Task: find the share of O replaced by As at which Ta2O5 (Pmmn) has a lattice parameter b of 14.320 Å (tolerance 0.070 Å). Calculations are run with r2SCAN+D3(BJ)-ATM in the unnamed plane-wave code. Calculations can be carried out at 0, 2.5, 5 and 10 % and at no other settings.

Run 1, at 0 %: 12.992 Å. 5 % was chosen next, because the first run, made at one end of the range, had given a value that was too low and left settings on only one side. It gave 13.651 Å. The linear estimate is about 10.1 %. Nearest setting: 10 %. Result: 14.295 Å. This falls within the tolerance, so no further settings were tried.

The runs described above are tabulated below in order of execution.

```
share replaced (%)   b (Å)
0                   12.992
5                   13.651
10                  14.295
```